We have 12 crystals of space group Pmmn. We look for one with a band gap of 3.2 eV, within 0.1 eV. Each candidate is calculated separately with HSE06, using VASP 6.6.1. The crystal structures were relaxed beforehand with PBEsol. We start from the mean atomic mass, which is known for all candidates:

```
candidate  mean atomic mass (u)
ScGaN2                     35.7
Na4SeS                     33.8
Ca2Mg2OF6                  23.5
Nb2O5                      38.0
V2O5                       26.0
ScInN2                     46.9
Mg2SeS                     39.9
Ta2O5                      63.1
Nb2S5                      49.4
ScAlN2                     25.0
InSb                      118.3
HgTe4S                    123.8
```

Among crystals of space group Pmmn, a higher mean atomic mass mostly goes with a smaller band gap. This is known from earlier results, and it guides our choice. First we calculate ScInN2. This gives 3.0 eV. Too low. We move to a lower mean atomic mass and choose Mg2SeS (39.9 u). This gives 2.9 eV. For Mg2SeS the value moved the wrong way. The rule of thumb fails here. The mean atomic mass alone does not decide the result. We continue. We are too low. A crystal with a lower mean atomic mass should help. ScGaN2 has 35.7 u and gives 2.7 eV. The value for ScGaN2 went away from the target. The mean atomic mass is clearly not the only factor. The search continues. We are too low. A crystal with a lower mean atomic mass should help. V2O5 has 26.0 u and gives 3.2 eV. This matches the target of 3.2 eV, so this crystal is the answer.